Which biaxial strain in the (001) plane gives Cu (fcc) a volume per atom of 11.232 Å³, within 0.010 Å³, is determined here by calculations with PBEsol in VASP. Runs could be performed at -2.4, -1.6, -0.8 and 0 % and at no other settings.

A first calculation at −2.4 % gives 11.168 Å³. Here the value was too low, and stretching a crystal usually gives it more volume. The next setting chosen on that basis was −0.8 %, giving 11.306 Å³.

A straight line through the last two runs reaches the target at about −1.66 %. The nearest available setting is −1.6 %, which gives 11.236 Å³. Since this is within the tolerance of the target value, the search was complete after three runs.